**Screening crystals that contain tantalum by volume per atom**

One at a time, 11 crystals that contain tantalum are calculated with PET-OMat-S in UPET 0.3.1 until one shows a volume per atom of 15.5 Å³, within 0.2 Å³.

Already known for each candidate is the mean atomic mass, given in the following table.

```
candidate           mean atomic mass (u)
Ba2TiTaO6 (P4/mmm)                    60
Ta5Nb (P2/m)                         166
Sr2TaFeO6 (P4/mmm)                    51
ScTaC2 (R-3m)                         62
TaV2Ge6 (C222)                        80
Ti2TaNbB8 (Pmmm)                      38
Ta3Al3Ru2 (Pmm2)                     103
HfTaC2 (P4/mmm)                       96
Ta2FeBiO8 (Cm)                        63
TaAl2Ni (I4/mmm)                      73
TaMnSi4 (C2/m)                        58
```

Among crystals that contain tantalum, a higher mean atomic mass has mostly gone with a larger volume per atom in earlier results, and this guides the search.

1. Calculated first, Ba2TiTaO6 gives 13.7 Å³.
2. Since the result is too low, the next candidate has a higher mean atomic mass. This is TaV2Ge6, at 80 u, and it gives 15.4 Å³.

This ends the search: TaV2Ge6 gives 15.4 Å³, after two runs.